To find the strain along [0001] under uniaxial stress that gives Zn2Cd2SeS3 (R3m) a volume per atom of 23.038 Å³ (within 0.040 Å³), I ran a series of Stillinger-Weber calculations in LAMMPS 22 Jul 2025. The set of settings is fixed at -1.5, 0, +1.5 and +3 %, and runs outside that set are not possible.

The first calculation is at 0 % and yields 22.787 Å³.

Here it helps to recall that stretching a crystal usually gives it more volume. The value is currently too low, so the next run uses +1.5 % and gives 22.952 Å³.

The result moved toward the target but did not reach it. A run further along, at +3 %, gives 23.135 Å³.

The search ends without a match. Settings +1.5 % and +3 % are neighbours, and their results bracket 23.038 Å³, yet both fall outside the tolerance. Of the two, +1.5 % comes closest at 22.952 Å³. Interpolating linearly between them puts the target at roughly +2.2 %.